Picking a crystal by its shear modulus from crystals with the fluorite structure

I look among 10 crystals with the fluorite structure for one with a shear modulus of 18 GPa, within 2 GPa. Each candidate is calculated separately with LDA in Quantum ESPRESSO 7.5.

Before starting, I list the mean nearest-neighbour distance of the candidates, which earlier calculations have already provided.

| candidate | mean nearest-neighbour distance (Å) |
|---|---|
| CoSi2 | 2.2837 |
| LaH2 | 2.4073 |
| HgF2 | 2.3653 |
| NiGe2 | 2.4314 |
| CaF2 | 2.3060 |
| NbH2 | 1.9458 |
| CdF2 | 2.2986 |
| SrCl2 | 2.9439 |
| SrF2 | 2.4523 |
| NiSi2 | 2.3152 |

To pick candidates, I rely on what earlier results show for crystals with the fluorite structure: those with a larger mean nearest-neighbour distance mostly have a lower shear modulus. Starting with CoSi2, I find 77 GPa. I need a lower value, so I go to a crystal with a larger mean nearest-neighbour distance. For SrF2, with 2.4523 Å, I get 38 GPa. The result is above the target. I therefore choose SrCl2, with a larger mean nearest-neighbour distance of 2.9439 Å, and get 17 GPa. That fits 18 GPa within the tolerance, and the search ends after three runs.